The question is which of 12 crystals that contain nitrogen has a formation energy of -1.419 eV/atom, within 0.040 eV/atom. It is answered by calculating the formation energy of the candidates one by one, with PET-OMAD-S+D3(BJ) in UPET. Before the search is started, the known values of mean nearest-neighbour distance for the candidates are listed, taken from earlier calculations.

| candidate | structure | mean nearest-neighbour distance (Å) |
|---|---|---|
| Zn3GaBN4 | Cc | 1.7451 |
| Sc2Ga3InN6 | P-3m1 | 2.1532 |
| GaBPN | R3m | 1.7552 |
| HfSiGeN4 | Pm | 1.8181 |
| Sc2AlGaB2N6 | Cm | 1.7339 |
| Sc6InN7 | R-3m | 2.2195 |
| YScInN3 | Imm2 | 2.2667 |
| Sc2Al3GaN6 | Amm2 | 2.0097 |
| Sc3AlInN5 | Cm | 2.1413 |
| ScGa2In3N6 | Cm | 2.0086 |
| Sc2GaN3 | I4/mmm | 2.1314 |
| GaN | wurtzite | 1.9352 |

In earlier results for crystals that contain nitrogen, crystals with a larger mean nearest-neighbour distance mostly showed a lower formation energy. Candidates are therefore picked with this trend in mind.

A value of -0.915 eV/atom is obtained for HfSiGeN4, the first candidate. A larger mean nearest-neighbour distance should bring the value down, so Sc2Al3GaN6 is chosen, with 2.0097 Å. Its result is -1.440 eV/atom. This result lies within the tolerance, and the search among the crystals is stopped here after two runs.